I sought the biaxial strain in the (001) plane at which the mean nearest-neighbour distance of ZrTiPb2O6 (Pmm2) reaches 2.0240 Å within 0.0006 Å, using PBEsol calculations in Quantum ESPRESSO. Calculations can be carried out only at the following settings: -2.25, -1.5, -0.75 and 0 %.

The initial calculation at 0 % resulted in 2.0326 Å. Given that stretching a crystal usually moves its atoms apart, and that the value so far was too high, the appropriate next setting was -0.75 %. At this setting I found 2.0282 Å. From a linear estimate through the last two points, the target should lie at roughly -1.47 %. I chose -1.5 % as the nearest available setting, which gave 2.0239 Å. The result agrees with the target within the tolerance, and the search was complete after three runs.